We are looking for a mean nearest-neighbour distance of 2.336 Å, within 0.020 Å, among 10 crystals with the rutile structure. The mean nearest-neighbour distance is calculated for one crystal at a time, with PW91 in VASP 6.6.1. The table below gives the mean atomic mass of each candidate, which is known beforehand.

| candidate | mean atomic mass (u) |
|---|---|
| RuO2 | 44.36 |
| GeO2 | 34.88 |
| NaO2 | 18.33 |
| OsS2 | 84.78 |
| OsO2 | 74.08 |
| MgH2 | 8.77 |
| OsSe2 | 116.06 |
| HfO2 | 70.16 |
| SnO2 | 50.24 |
| PbO2 | 79.73 |

This trend holds for crystals with the rutile structure in earlier results: a higher mean atomic mass mostly comes with a larger mean nearest-neighbour distance. It helps us decide which candidate to try.

First up is MgH2, with a result of 1.937 Å.

Since the result is too low, HfO2 comes next. Its mean atomic mass of 70.16 u is higher. The calculation gives 2.096 Å.

Being below the target, the result points to a higher mean atomic mass. For OsSe2 (mean atomic mass 116.06 u), the calculation gave 2.472 Å.

That's above the target. Next is OsS2, whose mean atomic mass is lower at 84.78 u, and it gives 2.341 Å.

This crystal fits the target, and the search is done.